# Determination of the biaxial strain in the (0001) plane at which InAlN2 (P3m1) attains a specified maximum zone-centre phonon frequency without LO shift

For InAlN2 (P3m1), the biaxial strain in the (0001) plane is to be found at which the maximum zone-centre phonon frequency without LO shift equals 682.11 cm⁻¹ within 0.60 cm⁻¹. Runs are made with PBE in VASP 6.6.1. No settings other than 0, +0.5, +1 and +1.5 % are available for runs.

The search is begun at 0 %, where 690.54 cm⁻¹ is found.
At the outermost setting used in the first run, the value came out too high, which leaves only the settings on one side. Of these, +0.5 % is taken next and gives 686.19 cm⁻¹.
A straight line through the last two runs reaches the target at about +0.97 %. The nearest available setting, +1 %, gives 681.99 cm⁻¹.
With this result inside the tolerance, the search is complete after three runs.